To identify a crystal with a defect formation energy of 5.031 eV (tolerance 0.100 eV) among 11 oxygen vacancies, SevenNet-l3i5 calculations were run in SevenNet 0.13.0 for one candidate at a time. For each candidate, the maximum shift of a host atom was already available from earlier calculations and is listed here.

```
candidate   crystal structure                                                                defect  max. shift of a host atom (Å)
TiNbPb2O6              P4/mmm                            O vacancy (next to 2 Nb), cell of 29 atoms                          0.360
ZrHf3O8                  Pmm2                             O vacancy (site 5 of 6), cell of 23 atoms                          0.109
Ba2SrTi3O9                 Pm                             O vacancy (site 1 of 9), cell of 29 atoms                          0.291
HfSiGe2O8                Cmmm                   O vacancy (next to 2 Ge and 1 Si), cell of 23 atoms                          0.232
LaYO3                    P3m1                             O vacancy (4-fold site), cell of 29 atoms                          0.082
KNbO3                    Amm2                             O vacancy (6-fold site), cell of 29 atoms                          0.379
SiGeN2O                    Cm  O vacancy, −1.5% biaxial strain in the (001) plane, cell of 34 atoms                          0.455
Ca6SeSO4                P-3m1                             O vacancy (site 2 of 2), cell of 35 atoms                          0.178
MgTaNbO6               P4_2nm                             O vacancy (site 2 of 3), cell of 35 atoms                          0.363
SrZrTeO6                 P312                                           O vacancy, cell of 26 atoms                          0.439
ZrHfO4                     Pc                             O vacancy (site 2 of 4), cell of 23 atoms                          0.068
```

Among oxygen vacancies, earlier results showed that the defect formation energy was mostly lower where the maximum shift of a host atom was larger, and candidates were chosen accordingly.

Starting with the O vacancy in SiGeN2O, we obtained 4.253 eV. The next candidate, the O vacancy in MgTaNbO6, was chosen for its smaller maximum shift of a host atom of 0.363 Å, because the previous value was too low. It gave 5.093 eV. The crystal the O vacancy in MgTaNbO6 met the target with 5.093 eV, after two runs.